This section describes how I searched for the strain along [100] under uniaxial stress at which the mean nearest-neighbour distance of HfCd2Cu4SnS8 (Amm2) equals 2.3366 Å within 0.0004 Å, with calculations at the PBEsol level in VASP 6.6.1. Only -1.6, -0.8, 0, +0.8 and +1.6 % can be used as settings.

Starting at 0 %, I obtain 2.3323 Å. I found the value to be too low. As stretching a crystal usually moves its atoms apart, the next setting to try was +0.8 %, and it gave 2.3344 Å.

Drawing a straight line through the two most recent results puts the target at roughly +1.64 %. The nearest setting I can use is +1.6 %. It gives 2.3363 Å. This falls within the tolerance, which ends the search after three runs.